Solution: picking one of the copper interstitials with a set defect formation energy

Question: which of the 8 copper interstitials reaches a defect formation energy of 0.4 eV, within 0.1 eV? It is answered by calculating one candidate at a time with PBE+D3(BJ) in the unnamed code.

For each candidate, earlier calculations provide the maximum shift of a host atom:

| candidate | crystal structure | defect | max. shift of a host atom (Å) |
|---|---|---|---|
| WSe2 | P6_3/mmc | Cu interstitial, cell of 25 atoms | 0.21 |
| TaMoSe2S2 | P-6m2 | Cu interstitial, cell of 25 atoms | 0.24 |
| TaWSe3S | P3m1 | Cu interstitial, cell of 25 atoms | 0.12 |
| VSnSe4 | P2/m | Cu interstitial, cell of 25 atoms | 0.46 |
| GeSn2Se5S | Cm | Cu interstitial, cell of 37 atoms | 0.27 |
| NbWSe4 | P-6m2 | Cu interstitial, −2.4% biaxial strain in the (0001) plane, cell of 25 atoms | 0.24 |
| SnPb2I6 | P-3m1 | Cu interstitial, cell of 37 atoms | 0.15 |
| In4TeSeS2 | P3m1 | Cu interstitial, −1.5% biaxial strain in the (0001) plane, cell of 33 atoms | 0.31 |

Earlier results for copper interstitials show that those with a larger maximum shift of a host atom mostly have a lower defect formation energy. This guides the choice of the next candidate.

Candidate one, the Cu interstitial in SnPb2I6, has a defect formation energy of 2.1 eV. Too high. Next is the Cu interstitial in In4TeSeS2, chosen for its larger maximum shift of a host atom of 0.31 Å, and it gives 1.3 eV. The result lies above the target, so the Cu interstitial in VSnSe4, whose maximum shift of a host atom is larger at 0.46 Å, is tried. It gives -0.3 eV. Answer: none of the remaining candidates. To reach the target of 0.4 eV, the wanted crystal would need a maximum shift of a host atom from 0.31 Å to 0.46 Å, judging by the results so far and the rule used in the search. No untried candidate lies in that range. The nearest result came from the Cu interstitial in VSnSe4, at -0.3 eV.